**Which of the carbon-doped crystals has the substitution energy we are after?**

Which of 13 carbon-doped crystals has a substitution energy of 2.80 eV, to within 0.10 eV? We calculate the substitution energy for one candidate at a time, using PBEsol in Quantum ESPRESSO 7.5.

Before we begin, it helps to look at the change in volume per atom of each candidate, known from earlier calculations.

```
candidate  crystal structure                     defect  change in volume (%)
Hf2TiN3                 Immm  C-doped, cell of 30 atoms                 0.506
Ge3N4                  Fd-3m  C-doped, cell of 28 atoms                 0.954
YSc4GaN6                P2/m  C-doped, cell of 24 atoms                 1.283
Al3B5N8                   Cm  C-doped, cell of 32 atoms                 0.887
Sc3InN4                 R-3m  C-doped, cell of 32 atoms                 0.679
LaB6                   Pm-3m  C-doped, cell of 28 atoms                -1.222
TaN                  WC type  C-doped, cell of 36 atoms                 0.306
In3As2P                 P3m1  C-doped, cell of 24 atoms                -3.974
Ti2AlN              P6_3/mmc  C-doped, cell of 32 atoms                 0.670
AlGaAsN                 P3m1  C-doped, cell of 36 atoms                -0.298
Ge3Sn3N8                 P-6  C-doped, cell of 28 atoms                 1.218
ZrHfN2                P4/nmm  C-doped, cell of 32 atoms                 0.505
Ba3NaN              P6_3/mmc  C-doped, cell of 30 atoms                 0.769
```

Among carbon-doped crystals, a larger change in volume per atom has mostly gone with a higher substitution energy in earlier results, and this helps us decide what to try next.

First, C-doped YSc4GaN6: the calculation gives 4.02 eV.

Too high. Following the rule of thumb, we move to a smaller change in volume per atom and try C-doped AlGaAsN (-0.298 %), which gives 1.29 eV.

A straight line through the last two results puts the target at a change in volume per atom of about 0.576 %. Of the crystals left, C-doped Hf2TiN3 comes nearest, with 0.506 %, and it gives 1.65 eV.

Since the value is too low, we look for a larger change in volume per atom. C-doped Ge3Sn3N8 has 1.218 %, and its result is 2.82 eV.

That is close enough to the target of 2.80 eV, so the search ends with this crystal.